### Finding a target minimum direct gap among crystals of three elements

Goal: among 12 crystals of three elements, find one with a minimum direct gap of 3.73 eV within 0.10 eV. Each candidate is calculated in turn with PBE using CP2K. Before the calculations, each structure was relaxed with r2SCAN.

Already known for every candidate is its mean atomic mass, given here.

| candidate | mean atomic mass (u) |
|---|---|
| LaNbO4 (P-4m2) | 49.30 |
| Ca4CBr4 (I4/mmm) | 54.66 |
| ZrSiO4 (P321) | 30.55 |
| Zr3HfO8 (Amm2) | 48.35 |
| ZrSiO4 (I4_1/amd) | 30.55 |
| AlGa3O6 (R3) | 33.21 |
| PbTiO3 (Imma) | 60.61 |
| AgNbO3 (P4/mbm) | 49.75 |
| Ca2PbO4 (Pbam) | 50.19 |
| Si2GeO6 (C2/c) | 24.98 |
| MgZnO2 (R-3m) | 30.42 |
| Hf2GeO6 (C222) | 58.40 |

The choice is guided by earlier results for crystals of three elements: where the mean atomic mass is higher, the minimum direct gap is mostly smaller. With Ca4CBr4 as the starting point, the result is 0.28 eV. With the value too low, Si2GeO6 is tried next for its lower mean atomic mass of 24.98 u. Result: 3.75 eV. The search ends here, after two runs: this crystal meets the target, 3.73 eV.